**Search over biaxial strain in the (001) plane for a target volume per atom of Ni2Pd2Si3Ge (Pm)**

I wanted to find the biaxial strain in the (001) plane at which Ni2Pd2Si3Ge (Pm) had a volume per atom of 13.82 Å³, to within 0.03 Å³, and ran PBEsol calculations in VASP 6.6.1 to find it. The calculations could only be run at -1.5, 0, +1.5 and +3 %.

I started at 0 %, which gave 13.59 Å³.

The result so far was too low, and stretching a crystal usually gives it more volume. That pointed to +1.5 % as the next setting, which gave 13.75 Å³.

The step was in the right direction but too small. Going further to +3 % gave 13.92 Å³.

The target of 13.82 Å³ could not be reached with the available settings. It sat between the results for the adjacent settings +1.5 % and +3 %, neither of which was within the tolerance. +1.5 % was the closer one, at 13.75 Å³, and linear interpolation suggested about +2.1 %.